### Which of the single layers reaches a target electron affinity

We search among 11 single layers for one with an electron affinity of 6.265 eV within 0.050 eV, computing one candidate at a time with optB86b-vdW in VASP. We take the crystal structures as relaxed with PBE and do not relax them again. We take the band gap of each candidate from earlier calculations and collect it in the table below.

```
candidate  band gap (eV)
MoS2                1.68
ZrHfS4              1.19
WMo3S8              1.69
Sb2TeSe2            0.75
GaS                 2.29
CoCl2               0.23
SiPS3               1.50
GaInS2              1.84
W3MoS8              1.75
WMoS4               1.72
SnPS3               1.60
```

Among single layers, a larger band gap has mostly gone together with a smaller electron affinity in earlier results, and the search makes use of this. Candidate one is SnPS3, which yields 4.350 eV. Since the result is too low, we go to a smaller band gap: CoCl2, at 0.23 eV, gives 6.231 eV. The result lies within the tolerance. We take this crystal as the answer and end the search.